For MoSnSeS3 (P3m1), we look for the pressure at which the lattice parameter a comes to 3.53 Å, allowing 0.01 Å either way. We use optB88-vdW in VASP for each calculation. We can only run the calculations at the following settings: 0, 1.5, 3 and 6 GPa. Values in between are not available.

At 0 GPa, the first calculation gives 3.55 Å. The current result is too high. We can use what we know, namely that pressure usually shortens the lattice parameters, to pick 3 GPa as the next setting. It gives 3.51 Å. A linear estimate based on the last two runs points to about 1.5 GPa. At 1.5 GPa, the nearest available setting, the result is 3.53 Å. That is close enough to the target of 3.53 Å, so the search stops here after three runs.